The question is which of 11 crystals of four elements has a band gap of 1.14 eV, within 0.10 eV. We calculate the band gap with PBEsol in ABINIT, one candidate at a time.

We start from the formation energy of each candidate, which earlier calculations provide:

```
candidate   structure  formation energy (eV/atom)
AlGaTlP3         Imm2                     −0.2280
GeSnPb7C7        P3m1                      1.3084
Ca2HfGeO6       Fm-3m                     −2.8498
YScInN3          Imm2                     −1.2368
ZrHf2TiSe8      I-42m                     −1.0130
SrLi2Nb2O7     I4/mmm                     −2.7553
ScInAg2O4       P-3m1                     −1.6906
Sc2AlGaO6       P-6m2                     −3.0659
Sc4GaInN6          Cm                     −1.3259
Al2GaSbP2        P3m1                     −0.3029
Al2InAuP4        Pmm2                     −0.2057
```

Earlier results for crystals of four elements show that those with a higher formation energy mostly have a smaller band gap. We use this to guide the choice of candidates.

Our first calculation was for Ca2HfGeO6. Its band gap is 4.53 eV. That is too high, so the next candidate should have a higher formation energy. We chose AlGaTlP3, whose formation energy is −0.2280 eV/atom, and it gives 0.83 eV. Drawing a straight line through the last two results, we expect the target at a formation energy of roughly −0.4477 eV/atom. Al2GaSbP2, with −0.3029 eV/atom, is the nearest remaining candidate and gives 0.00 eV. Against the rule of thumb, Al2GaSbP2 takes us further from the target. Clearly the formation energy is not the only factor. Since the value is too low, we picked Sc4GaInN6, which has a lower formation energy of −1.3259 eV/atom. The result is 1.15 eV. That matches the target of 1.14 eV within the tolerance, and the search ends after four runs.